Among 16 crystals of space group P3m1 that contain tin, I look for one with a maximum zone-centre phonon frequency without LO shift of 373.5 cm⁻¹, within 20.0 cm⁻¹, calculating one candidate at a time with MACE-MPA-0 in MACE 0.3.16.

From earlier calculations, the candidates have the following values of bulk modulus.

| candidate | bulk modulus (GPa) |
|---|---|
| MgSnN2 | 116.33 |
| SiSn3Pb2 | 36.06 |
| MgSnPbS3 | 55.86 |
| Si3Ge2Sn | 68.92 |
| MgSnPbTe3 | 40.32 |
| Ge3Sn2C | 61.83 |
| MgSnPbSe3 | 49.81 |
| V2GeSnC2 | 104.90 |
| Ge2SnTeSe2 | 28.69 |
| MnSnPN | 56.27 |
| Ge5Sn7 | 44.31 |
| ZnSnAsP | 51.25 |
| V4GeSnC4 | 132.94 |
| Ti2SnCN2 | 198.53 |
| InAuPd2Sn | 86.45 |
| V3Ge2Sn2C3 | 93.36 |

Among crystals of space group P3m1 that contain tin, a higher bulk modulus mostly goes with a higher maximum zone-centre phonon frequency without LO shift, according to earlier results. That guides which candidate I try. For Ti2SnCN2, the first candidate, the maximum zone-centre phonon frequency without LO shift comes out at 527.2 cm⁻¹. Too high, so I move to a lower bulk modulus. V4GeSnC4 has 132.94 GPa and comes out at 588.4 cm⁻¹. V4GeSnC4 breaks the rule of thumb and lands further from the target. The bulk modulus is only part of it. Since the result lies above the target, I pick Si3Ge2Sn, whose bulk modulus is lower at 68.92 GPa. It gives 371.1 cm⁻¹. This meets the target 373.5 cm⁻¹ within the tolerance, and the search ends with this crystal.